### Finding the pressure at which V3Sn (P6_3/mmc) reaches a target mean nearest-neighbour distance

Target: a mean nearest-neighbour distance of 2.577 Å (tolerance 0.001 Å) for V3Sn (P6_3/mmc), to be reached by adjusting the pressure. Method r2SCAN, code VASP. The available settings are 0, 2, 4 and 8 GPa, and runs at any other setting are not possible.

The first run, at 4 GPa, gives 2.589 Å.

The result so far is too high, and pressure usually brings the atoms closer together. This points to 8 GPa. Result: 2.578 Å.

This is within the tolerance, and the search ends after two runs.